We want the share of K replaced by Na at which KNbS3 (R3m) has a lattice parameter c of 8.561 Å, give or take 0.003 Å. To find it we run PET-OMat-S+D3(BJ) calculations with UPET. Now, runs can be done at 0, 33.3, 66.7 and 100 %, but not at any other setting.

The first run is at 100 %, and it comes out at 8.553 Å. An extreme setting was tried first, and its value is too low. The search therefore moves to the remaining side, starting with 66.7 %, which yields 8.562 Å.

This lands close enough to 8.561 Å, so we are done after two runs. Between the runs, an interpolation puts the exact value of 8.561 Å at about 70.4 %.